# Search among crystals of space group P4/mmm that contain oxygen for a target volume per atom

We search 10 crystals of space group P4/mmm that contain oxygen for a volume per atom of 12.047 Å³ within 0.100 Å³. The volume per atom of each candidate is calculated separately with SevenNet-0 in SevenNet. The candidates and their known mean atomic masses are listed below.

| candidate | mean atomic mass (u) |
|---|---|
| CaMgO2 | 24.10 |
| MgZnCd2O4 | 47.31 |
| Y2TiAlO6 | 34.87 |
| K6IBrO2 | 47.34 |
| Ba2CaTi3O9 | 40.16 |
| TaFeSn2O6 | 57.02 |
| Ba2HfTiO6 | 59.70 |
| LiTi2AlO6 | 22.57 |
| LaYNi2O6 | 44.12 |
| Sr2TaAlO6 | 47.92 |

Among crystals of space group P4/mmm that contain oxygen, a higher mean atomic mass mostly goes with a larger volume per atom. This is known from earlier results. We use it to choose the next candidate. The search starts with TaFeSn2O6, which gives 12.946 Å³. The value lies above the target. The next choice is Sr2TaAlO6, with a lower mean atomic mass of 47.92 u. It gives 12.384 Å³. A straight line through the last two results puts the target at a mean atomic mass of about 42.46 u. Of the remaining candidates, LaYNi2O6 comes nearest, with 44.12 u. It gives 11.077 Å³. Drawing a straight line through the last two results gives a mean atomic mass near 46.94 u. MgZnCd2O4, with a mean atomic mass of 47.31 u, is the nearest candidate left and yields 12.056 Å³. This value is within the tolerance. The search ends with this crystal, after four runs.